This section searches 12 crystals that contain aluminium for one whose effective electron mass is 0.142 mₑ, within 0.020 mₑ. Each candidate is calculated separately with SCAN in GPAW 26.7.0. Values of minimum direct gap from earlier calculations are available for all candidates and are given below.

```
candidate     structure  minimum direct gap (eV)
AlGa4As5            I-4                      1.1
Al2GaInSb4           Cm                      0.5
AlAgO2         P6_3/mmc                      3.0
AlAs        zinc blende                      2.5
Al2SbP            P-4m2                      1.0
Al2SbAs            P3m1                      0.7
AlBN2              P3m1                      5.6
NaAlO2         P6_3/mmc                      2.2
AlCuO2         P6_3/mmc                      2.8
Al3AsP2            P3m1                      2.9
GaAlN2             P3m1                      3.3
Al2SbAs           P-4m2                      1.0
```

Previous results for crystals that contain aluminium show minimum direct gap and effective electron mass rising together in most cases, those with a larger minimum direct gap having a larger effective electron mass. This was used to direct the search. The first calculation, for Al2SbAs (P-4m2), yields an effective electron mass of 0.176 mₑ. To lower the result, a candidate with a smaller minimum direct gap is selected: Al2SbAs (P3m1) (0.7 eV), giving 0.129 mₑ. As the result lies within the tolerance, the search ended with this crystal.